The task is to find the biaxial strain in the (111) plane at which Cs2AgSbCl6 (Fm-3m) has a volume per atom of 31.247 Å³, within 0.050 Å³, using r2SCAN calculations in VASP. The search is confined to 0, +1.2, +2.4 and +3.6 %, as these are the only settings at which runs can be made.

The first run, at +3.6 %, gives 31.621 Å³.

It is well established that stretching a crystal usually gives it more volume. Given that the current value is too high, +1.2 % is the natural next choice, and it yields 30.919 Å³.

Drawing a straight line through the last two results points to roughly +2.3 %. The closest setting on offer, +2.4 %, yields 31.266 Å³.

Close enough: the search is complete.